The aim is to find the share of F replaced by H at which the band gap of MgF2 (rutile) reaches 3.463 eV, within 0.200 eV. This is determined by calculations with PBEsol in VASP. Runs are restricted to the settings 0, 37.5, 62.5, 75 and 100 %.

The search begins at 37.5 %, where the result is 4.971 eV. The result exceeds the target, but one run does not indicate the direction of change. A second run at 75 % gives 4.099 eV.

The change was in the right direction but insufficient. Continuing to 100 % gives 3.480 eV. As this is within the tolerance of the target value, no further runs were made. The search required three runs.